This entry records a search among 10 crystals that contain oxygen for one with a volume per atom of 11.2 Å³, to within 0.1 Å³. Candidates are calculated one after another using PET-OMAD-S in UPET 0.3.1. The following table gives the known mean atomic mass of each candidate.

```
candidate                  mean atomic mass (u)
BaMoO3 (cubic perovskite)                  56.3
MgPb2TeO6 (Fm-3m)                          66.2
Nb2Pb2O7 (Fd-3m)                           64.7
MgZnO2 (Pmn2_1)                            30.4
InAg2SbO5 (P4mm)                           59.1
La2Zr2O7 (Fd-3m)                           52.0
TiSnO3 (cubic perovskite)                  42.9
Sr2NbAlO6 (Fm-3m)                          39.1
MgScGaO4 (R3m)                             29.0
TiNbPb2O6 (P4/mmm)                         65.1
```

Among crystals that contain oxygen, a higher mean atomic mass has in earlier results mostly gone with a larger volume per atom, and the selection is made accordingly.

For Nb2Pb2O7, the first candidate, the calculation gave 13.9 Å³. As the value is too high, the search moved to a lower mean atomic mass, choosing MgZnO2 (30.4 u). The calculation gave 11.9 Å³. The value lies above the target. The next calculation was for MgScGaO4, which has a lower mean atomic mass (29.0 u), and the result was 11.2 Å³. This identifies the crystal in question, and no further candidates were examined.